Locating the biaxial strain in the (001) plane that yields a desired band gap for GeSnO2 (P4/nmm)

This section locates the biaxial strain in the (001) plane at which the calculated band gap of GeSnO2 (P4/nmm) equals 0.65 eV, within 0.04 eV. All runs use SCAN in VASP 6.6.1. The structures used here were obtained from an earlier relaxation with r2SCAN+rVV10. No setting other than -3, -1.5, 0, +1.5 and +3 % can be sampled.

The first run, at +1.5 %, gives 1.10 eV. This is too high, and one run does not show which direction lowers it. A second run at 0 % gives 0.88 eV. A linear estimate from the last two points places the target near -1.6 %. We run the closest setting, -1.5 %, and obtain 0.65 eV. The result is close enough to the target of 0.65 eV, so no further runs are needed.